**Sheets that contain hydrogen: screening by energy above the bulk**

Target energy above the bulk: 1.101 J/m², within 0.030 J/m². Candidates: 9 sheets that contain hydrogen. Calculated one by one, MACE-MPA-0+D3(BJ), MACE 0.3.16.

Layer spacing of the candidates, from earlier calculations:

| candidate | form | layer spacing (Å) |
|---|---|---|
| MgH2O2 | 5 layers | 4.6756 |
| AlHO2 | 3 layers | 5.9899 |
| MgZnH4O4 | 2 layers | 4.6161 |
| ZnCdH4O4 | 2 layers | 4.5944 |
| SrH4O3 | 2 layers | 5.8650 |
| CaH2O2 | 4 layers | 4.8023 |
| CdH2O2 | 4 layers | 4.6569 |
| As3H5O10 | 2 layers | 5.4618 |
| Li3AuH4O4 | 2 layers | 5.3814 |

Among sheets that contain hydrogen, earlier results link a larger layer spacing to a higher energy above the bulk in most cases. The choice follows this.

First candidate: As3H5O10. Energy above the bulk: 0.583 J/m².

Too low a result points to a larger layer spacing, and AlHO2, at 5.9899 Å, is calculated next, yielding 1.090 J/m².

This is the crystal we were looking for. The search ends.